**Finding the biaxial strain in the plane normal to [001] that gives Cu2ZnSnS4 (I-4) the wanted shortest interatomic distance**

The target was a shortest interatomic distance of 2.299 Å for Cu2ZnSnS4 (I-4), with a tolerance of 0.002 Å, and the setting to find was the biaxial strain in the plane normal to [001]. All runs used r2SCAN in the unnamed code. The set of settings open to calculation was -1.12, 0, +0.88, +1.23 and +4.26 %, and nothing else.

Starting at +4.26 %, I got 2.330 Å.

With the result too high, I used the fact that stretching a crystal usually moves its atoms apart to pick the side of the next step. +0.88 % gave 2.306 Å.

From a linear estimate based on the last two runs, the target lay at about -0.11 %. I used 0 %, the nearest setting available, and got 2.299 Å.

With that run inside the tolerance, the search was complete after three runs.